Goal of this workflow: a mean nearest-neighbour distance of 2.5830 Å (within 0.0030 Å) for CrSb (NiAs type), reached by adjusting the pressure. Each run is an LDA calculation in VASP. You can choose from 0, 2.5, 5, 7.5 and 10 GPa. Other settings cannot be run.

To begin, we calculate at 0 GPa. The result is 2.6517 Å. We know that pressure usually brings the atoms closer together. With the current value too high, the workflow steps to 2.5 GPa and obtains 2.6319 Å. A straight line through the last two runs reaches the target at about 8.7 GPa. The nearest available setting is 7.5 GPa, which gives 2.5984 Å. From the last two runs, a linear estimate lands at about 9.8 GPa. The closest setting we have is 10 GPa. There the value is 2.5837 Å. At 10 GPa we reach 2.5837 Å, so the target is met. In all, four runs were needed.